This search looks for the strain along [100] under uniaxial stress at which the band gap of HfMoO5 (Pm) hits 0.472 eV to within 0.030 eV, using PBE as implemented in VASP. The setup allows runs at -4.5, -3, -1.5 and 0 % and at nothing in between.

A first calculation at 0 % yields 0.602 eV. With the first run at an end of the range and its value too high, there is just one side left to search. Next in line is -3 %, giving 0.296 eV. A linear estimate from the last two runs points to about -1.3 %. We run at the closest available setting, -1.5 %, and get 0.456 eV. The result lies within the tolerance, and we stop the search at this point.

For reference, here are all the runs from this entry, in the order they were done.

```
strain (%)  band gap (eV)
0                   0.602
-3                  0.296
-1.5                0.456
```